Locating the biaxial strain in the (0001) plane at which GaInP2 (P3m1) attains a given mean nearest-neighbour distance

Calculations with PET-OMAD-S in UPET 0.3.1 are used to locate the biaxial strain in the (0001) plane at which the mean nearest-neighbour distance of GaInP2 (P3m1) reaches 2.406 Å to within 0.002 Å. Runs are limited to -4.5, -3, -1.5 and 0 %, and no intermediate settings are available.

A first calculation is made at 0 % and gives 2.418 Å. So far the value is too high. It is known that stretching a crystal usually moves its atoms apart. The search therefore moves to -3 %, which gives 2.394 Å. Drawing a straight line through the two most recent points gives about -1.5 % for the target. The closest setting we can use is -1.5 %, and it yields 2.406 Å. The result is within the tolerance of the target value, so no further runs are needed.